Finding the biaxial strain in the (001) plane that gives Zn10TeSe8S (Cm) a target mean nearest-neighbour distance

We want the mean nearest-neighbour distance of Zn10TeSe8S (Cm) to come to 2.4064 Å, give or take 0.0020 Å, and we look for the biaxial strain in the (001) plane that does this. Each run is a PET-MAD-S 1.6 calculation in UPET 0.3.1. The available settings are -3, -2, -1 and 0 %, and no others can be used for a run.

We start at -2 % and obtain 2.4171 Å. At this point the value is too high. Recall that stretching a crystal usually moves its atoms apart. Following this, we move to -3 %, which gives 2.4054 Å. That is within the tolerance, and the search ends here.